**Finding the right share of Mg replaced by Ca for a target Young's modulus of MgCl2 (CdI2 type)**

The question here: at what share of Mg replaced by Ca does the Young's modulus of MgCl2 (CdI2 type) reach 35.2 GPa, within 0.7 GPa? We answer it with PET-MAD-S 1.6+D3(BJ) calculations in UPET. Keep in mind that the runs are limited to 0, 25, 50, 75 and 100 %.

We start at 0 % and get 39.0 GPa. We started at the edge of the range and landed too high. From here the search can only go one way, so we try 50 %. This gives 32.5 GPa. From a linear estimate, the target should lie near 29 %. The closest setting available is 25 %, giving 35.4 GPa. That is within the tolerance, so the search ends here after three runs.